To find the pressure at which ZnCu2GeSe4 (I-42m) attains a volume per atom of 21.16 Å³, within 0.10 Å³, we performed a series of PBE calculations with VASP. Since runs are possible only at 0, 2, 4 and 6 GPa, the answer is restricted to these values.

We began at 0 GPa, where the calculation yields 22.64 Å³. It is known that pressure lowers the volume per atom. As the current result was too high, this pointed to 4 GPa as the next setting, and the run there gave 21.35 Å³.

Because the value moved towards the target but fell short, we went on to 6 GPa, where the calculation yields 20.84 Å³. Between the neighbouring settings 4 GPa and 6 GPa the result passes the target of 21.16 Å³, yet neither setting gives a value within the tolerance, so the search concluded without a match. The nearer result belongs to 4 GPa (21.35 Å³), and interpolating linearly suggests the target would be met at about 4.7 GPa.